For SrCd (CsCl type), the shear strain between [001] and [110] required to bring the mean nearest-neighbour distance to 3.4303 Å, within 0.0030 Å, was established by a series of PBEsol calculations with the unnamed code. The available settings are restricted to 0, +1.12, +2.25 and +3.38 %.

At 0 %, a value of 3.4468 Å was obtained.

The first run sat at the edge of the available settings and exceeded the target. The search therefore moved inward to +1.12 %, where the result was 3.4286 Å.

This result agrees with the target within the tolerance, so that no further runs were required.

Exactly 3.4303 Å would be reached at approximately +1.02 %, as estimated by interpolation between the runs.